Adjusting the strain along [11-20] under uniaxial stress to obtain the required transverse strain in ZrMoS4 (P-6m2)

The aim is to find the strain along [11-20] under uniaxial stress at which the transverse strain of ZrMoS4 (P-6m2) reaches -0.287 %, to within 0.040 %. This is answered with PBE+D3(BJ) calculations in VASP 6.6.1. Calculations can be run only at the following settings: -1.5, -0.75, +0.75 and +1.5 %.

At -0.75 %, the starting point, the result is 0.205 %. It is known that a crystal that is stretched in one direction usually shrinks across it. With the present value too high, the search therefore moves to +0.75 %, which returns -0.199 %. The last step went the right way but not far enough, so the next run is at +1.5 %, further on. It gives -0.389 %. None of the available settings gives a result within tolerance. The nearest is +0.75 %, at -0.199 %. The target, -0.287 %, lies between the results for the neighbouring settings +0.75 % and +1.5 %, and a straight line between these reaches it at about +1.10 %.